Selecting by mean nearest-neighbour distance among crystals of space group P-3m1 that contain sulfur

My question here is which of 8 crystals of space group P-3m1 that contain sulfur reaches a mean nearest-neighbour distance of 2.856 Å, with a tolerance of 0.010 Å. I answered it by calculating candidates one after another with r2SCAN in the unnamed code.

The candidates and their known mean atomic masses are as follows.

| candidate | mean atomic mass (u) |
|---|---|
| MgCdS2 | 50.21 |
| Zn2PbSe2S | 87.99 |
| ScGa2InS6 | 49.16 |
| Sn3SeS2 | 83.20 |
| Hg2SnS3 | 102.68 |
| Y3Sb2S | 90.38 |
| La3Sb2S | 115.39 |
| Pb3SeS2 | 127.45 |

My choice is guided by earlier results for crystals of space group P-3m1 that contain sulfur, in which those with a higher mean atomic mass mostly also show a larger mean nearest-neighbour distance.

The search starts with ScGa2InS6. Its mean nearest-neighbour distance is 2.453 Å. Since the value falls short of the target, the next candidate should have a higher mean atomic mass. I chose Hg2SnS3 (102.68 u) and obtained 2.777 Å. From the last two results, a linear estimate gives a mean atomic mass of about 115.73 u for the target. The candidate left with the closest mean atomic mass is La3Sb2S (115.39 u), and it gives 3.143 Å. In all, I made three runs in this search. On the evidence of those runs and of the rule by which candidates were chosen, the crystal I was seeking should have a mean atomic mass between 102.68 u and 115.39 u, but no candidate left untried lies in that interval. The closest value among my results was 2.777 Å, obtained for Hg2SnS3.